We have 12 crystals that contain potassium. We look for one with a minimum direct gap of 2.067 eV, within 0.200 eV. Each candidate is calculated separately with PBE, using VASP. The mean atomic mass is known in advance for each crystal. Here are the values.

```
candidate  structure  mean atomic mass (u)
KSrVO4          Pnma                  34.5
K2Ge2Se5      P2_1/m                  68.7
K5LiF6         P-3m1                  26.4
K3ScI6         Fm-3m                  92.4
CsK5S6          Amm2                  43.4
CsK3Cl4        Pm-3m                  49.0
RbKMg2F6       Fm-3m                  28.7
K2SeO          P-6m2                  43.3
RbKHgO2         I4mm                  71.4
K2TiWO6          R3m                  40.6
K2PtBr4       P4/mmm                  84.7
K2ClF         P4/mmm                  33.2
```

Among crystals that contain potassium, a higher mean atomic mass mostly goes with a smaller minimum direct gap. This is known from earlier results, and it guides our choice.

The first candidate is K2SeO. Its minimum direct gap comes out as 0.463 eV.

The value falls short of the target. Next is K5LiF6, with a lower mean atomic mass, namely 26.4 u. The calculation gives 5.940 eV.

A straight line through the last two results puts the target at a mean atomic mass of about 38.4 u. Of the crystals left, K2TiWO6 comes nearest, with 40.6 u. It gives 2.157 eV.

This crystal is the one we were looking for.